Search over strain along [100] under uniaxial stress for Si5Ge3 (Cm). Target minimum direct gap: 0.772 eV ± 0.010 eV. Method PBEsol, program VASP 6.6.1. The grid of settings is fixed at 0, +1, +2 and +3 %, so every run has to use one of these.

The starting run, at 0 %, yields 0.814 eV. Starting at an end of the range gave a value that was too high. That leaves settings on one side only. The next run uses +1 % and gives 0.741 eV. No setting meets the target. 0 % and +1 % are neighbours, and 0.772 eV lies between their results, but neither result is within tolerance. The closest is +1 % at 0.741 eV. A straight line between the two results reaches 0.772 eV at about +0.6 %.